**Finding the biaxial strain in the (0001) plane that gives Mg2ZnO3 (P3m1) the wanted volume per atom**

At which biaxial strain in the (0001) plane does the volume per atom of Mg2ZnO3 (P3m1) reach 11.691 Å³, within 0.020 Å³? We answer this with r2SCAN calculations in VASP 6.6.1. The workflow accepts only -2.4, -1.6, -0.8 and 0 % as settings, so the answer has to come from this list.

At 0 %, the first calculation yields 11.798 Å³. So far the result is too high. We know that stretching a crystal usually gives it more volume, so the next run uses −0.8 % and gives 11.724 Å³.

Since the last step helps but is too small, we go on to −1.6 % and obtain 11.631 Å³. The search ends without a match. The neighbouring settings −1.6 % and −0.8 % bracket 11.691 Å³, yet both results miss the tolerance. −0.8 % comes closest at 11.724 Å³, and linear interpolation between the two puts the target at about −1.08 %.

Here are all of these runs in one table, in the order we ran them.

| strain (%) | volume per atom (Å³) |
|---|---|
| 0 | 11.798 |
| −0.8 | 11.724 |
| −1.6 | 11.631 |